We have 8 crystals that contain germanium, and we want to find one with a maximum zone-centre phonon frequency without LO shift of 418.1 cm⁻¹, within 20.0 cm⁻¹. The maximum zone-centre phonon frequency without LO shift is calculated with r2SCAN in the unnamed code, one candidate at a time.

The following table gives one value per candidate: its volume per atom, as found in earlier calculations.

| candidate | structure | volume per atom (Å³) |
|---|---|---|
| Si3Ge6SnPb2 | P31m | 25.8 |
| Ge3Sb4 | P31c | 31.5 |
| Ge2Sn | P-3m1 | 26.9 |
| TaWSi2Ge2 | P4/mmm | 14.7 |
| Ge3C | C2/m | 16.8 |
| ZnGeSb2 | I-42d | 28.5 |
| MgGeSbN | P3m1 | 20.7 |
| SiGe2 | P3m1 | 21.8 |

When we choose among the candidates, a pattern from earlier results helps. In crystals that contain germanium, those with a larger volume per atom mostly have a lower maximum zone-centre phonon frequency without LO shift.

First we take Ge3C, for which the maximum zone-centre phonon frequency without LO shift is 848.0 cm⁻¹.

Since the value exceeds the target, the next candidate should have a larger volume per atom. The calculation for ZnGeSb2, whose volume per atom is 28.5 Å³, gives 227.3 cm⁻¹.

The last two results define a straight line, and that line meets the target at a volume per atom of about 24.9 Å³. Of the remaining candidates, Si3Ge6SnPb2, with 25.8 Å³, is the best match. It gives 347.1 cm⁻¹.

Too low, so next comes SiGe2 with a smaller volume per atom of 21.8 Å³, giving 407.7 cm⁻¹.

This falls within the tolerance, so the search is complete after four runs, and this crystal is our answer.